**Setting the density of BaSn2PbO6 (P4/mmm) by pressure**

This search finds the pressure that gives BaSn2PbO6 (P4/mmm) a density of 8.643 g/cm³, within 0.030 g/cm³. Each run is a PBEsol calculation in Quantum ESPRESSO. Only the settings 0, 5, 10 and 15 GPa can be computed.

Starting at 0 GPa, the value is 8.161 g/cm³.

It is known that pressure raises the density. The value so far is too low, so the search continues with 10 GPa, which yields 8.627 g/cm³.

The value falls within the tolerance, and no further runs are needed.